The pressure at which NaSn2BiO6 (P4mm) reaches a target minimum direct gap

The task is to set the pressure so that the minimum direct gap of NaSn2BiO6 (P4mm) is 1.86 eV, give or take 0.02 eV. We use PBE calculations in CP2K. The relaxation of the structures was done beforehand, with r2SCAN. Only the following settings are possible for the runs: 0, 1.5, 3 and 4.5 GPa.

At 0 GPa, the first run gives 1.76 eV. The search started at one end of the range, and the result was too low. That leaves only the settings on one side. I chose 3 GPa for the next run. The result was 1.97 eV. The last two runs give a linear estimate of about 1.4 GPa. The nearest available setting is 1.5 GPa. It gives 1.87 eV. This is within the tolerance, and the search is finished.

Here are all the runs, from first to last.

| pressure (GPa) | minimum direct gap (eV) |
|---|---|
| 0 | 1.76 |
| 3 | 1.97 |
| 1.5 | 1.87 |